For MgGeN2 (R3m), we searched for the biaxial strain in the (0001) plane yielding a minimum direct gap of 0.62 eV within 0.02 eV, with each run calculated at the r2SCAN level in VASP. Runs can be carried out only at -1.6, -0.8, 0, +0.8 and +1.6 %, with no intermediate settings.

Starting at -0.8 %, we obtain 0.70 eV.

This is too high, and since a single run does not show which direction to take, a second run was made at -1.6 %, giving 0.79 eV.

A straight line through the last two runs reaches the target at about -0.09 %. The nearest available setting is 0 %, which gives 0.61 eV.

With this result inside the tolerance, the search stops, having taken three runs in total.